Screening crystals that contain aluminium for a prescribed mean nearest-neighbour distance

Which of the 13 crystals that contain aluminium has a mean nearest-neighbour distance of 2.45 Å? A result within 0.02 Å is accepted, and the mean nearest-neighbour distance is obtained for each candidate separately from PBEsol calculations in Quantum ESPRESSO 7.5. For all candidates, the mean atomic mass is known in advance. The values are as follows.

```
candidate    structure  mean atomic mass (u)
YAl3Ga3InN8         Pm                    38
MnAl4Co2Ni        Pmmm                    42
Al4GaAs3N2       I-4m2                    43
AlCu             P2_13                    45
TiAlN2           I-42d                    26
AlB2AsP2          P3m1                    31
ScTaAl2         Pmn2_1                    70
Al2InP2N            Pm                    41
YAl3O6              R3                    27
CaHfAl2O6         Imm2                    37
ScAl2CNO          R-3m                    23
Al4Ir2Ru2Mo       P3m1                    88
Al2GaN3         I4/mmm                    28
```

The selection is guided by earlier results for crystals that contain aluminium, in which a higher mean atomic mass mostly accompanies a larger mean nearest-neighbour distance.

YAl3Ga3InN8 is calculated first. The result is 1.94 Å. A value below the target calls for a crystal with a higher mean atomic mass. The choice falls on ScTaAl2 (70 u), which yields 2.63 Å. A value above the target calls for a crystal with a lower mean atomic mass. The choice falls on AlCu (45 u), which yields 2.46 Å. This result is within the tolerance of the target, so the search among the crystals is complete.